The question is at which strain along [001] under uniaxial stress the uniaxial stress of Ti2PdPtSi2 (Pmn2_1) reaches 5.555 GPa, within 0.600 GPa. I answered it with calculations using PBE in VASP 6.6.1. Runs were only possible at -2.4, -1.2, +1.2 and +2.4 %, so the answer is limited to those points.

At +1.2 %, the first calculation comes out at 2.985 GPa. So far the result is too low, and more stretching needs more tensile stress. That points to +2.4 %, and running it gave 5.684 GPa. Close enough: the result is within tolerance, and two runs were needed in total.